Finding the biaxial strain in the (100) plane that gives Ga3AlAs4 (I-42m) a chosen mean nearest-neighbour distance

Let us ask at what biaxial strain in the (100) plane the mean nearest-neighbour distance of Ga3AlAs4 (I-42m) equals 2.490 Å, allowing a tolerance of 0.001 Å. The answer comes from calculations with PET-OMat-S, made in UPET 0.3.1. Calculations are available only at the following settings: 0, +0.5, +1 and +1.5 %.

Starting at 0 %, we find 2.485 Å.

The value so far is too low. Since stretching a crystal usually moves its atoms apart, the next setting lies on the side that corrects this, and it is +0.5 %. It gives 2.490 Å. The result meets the target of 2.490 Å within the tolerance, which ends the search after two runs.